Aim of this series: the pressure giving LiNbSe3 (R-3c) a lattice parameter a of 6.75 Å within 0.01 Å, found from runs with PET-MAD-S 1.6 in UPET. The runs were limited to 0, 1, 2 and 4 GPa. No other settings were possible.

Started at 0 GPa. Result: 6.81 Å. Result too high. Because pressure usually shortens the lattice parameters, the search moved to 2 GPa, which returned 6.75 Å. That met the target within the tolerance. The search was closed after two runs.